# Films with (100) faces: search for a set ionisation energy

Among 14 films with (100) faces, a crystal with an ionisation energy of 4.906 eV, within 0.070 eV, was sought. Candidates were calculated one after another with LAK in VASP. Before these calculations, all structures had been relaxed using PBEsol. Earlier calculations had already given the band gap of every candidate. These values were as follows.

```
candidate	crystal structure	film	band gap (eV)
HfO2(100)	P4_2/nmc	5.3 Å	2.9
Mg2Ge3O8(100)	–	10 Å, Mg at the surface	4.0
BaPbH2Cl2(100)	–	9 Å, Pb at the surface	2.6
Al2Ga2SbP2Cl3(100)	–	10 Å, Sb at the surface	1.8
BaSeS3(100)	P2_1/m	16.3 Å	1.6
BaCaH2Cl2(100)	–	9 Å, Ca at the surface	4.5
Li3ICl2(100)	I4/mmm	3.9 Å	3.9
Al3BiAs2(100)	I-4m2	10.4 Å	0.5
KCu3S2(100)	C2/m	13.2 Å	0.5
BaSrH2Cl2(100)	–	9 Å, Sr at the surface	4.6
MgPbO2(100)	P4/nmm	8.0 Å	2.1
Mg4ZnO5(100)	–	9 Å, Mg at the surface	0.3
AlIn2P3(100)	I-4m2	8.1 Å	1.8
ScInO3(100)	C2/m	11.5 Å	2.6
```

For films with (100) faces, earlier results showed that the ionisation energy was mostly higher where the band gap was larger. The search made use of this.

The search started with BaSrH2Cl2(100), for which the result was 5.909 eV.

This was too high, so a crystal with a smaller band gap came next: HfO2(100), with 2.9 eV. It gave 4.941 eV.

The result matched the target of 4.906 eV within the tolerance, so this crystal was the one sought.